We want the biaxial strain in its plane at which HfVS4 (single layer) has a film height of 2.933 Å, within 0.006 Å. The calculations for this are done with PBEsol in VASP. We can only run the calculations at the following settings: 0, +1, +2 and +4 %. Values in between are not available.

The first run, at +4 %, gives 2.833 Å. Here is what we know so far: the first run used the end of the range, and its value is too low. The remaining settings all lie on one side of it. Trying +1 % next, we get 2.929 Å. That is close enough to the target of 2.933 Å, so the search stops here after two runs.